The target is a strain normal to the plane of -0.538 % (within 0.100 %) for MoP (WC type). Calculations with PBE in Quantum ESPRESSO locate the required biaxial strain in the (0001) plane. We considered exclusively the values -2, -1, +1 and +2 %.

At -2 %, the initial calculation yields 1.302 %.

The value so far is too high. Since a crystal that is stretched in a plane usually gets thinner across it, the next run uses +1 % and gives -0.592 %.

This lies within the tolerance of the target, so the search ends after two runs.

Exactly -0.538 % corresponds, by interpolation, to roughly +0.91 %.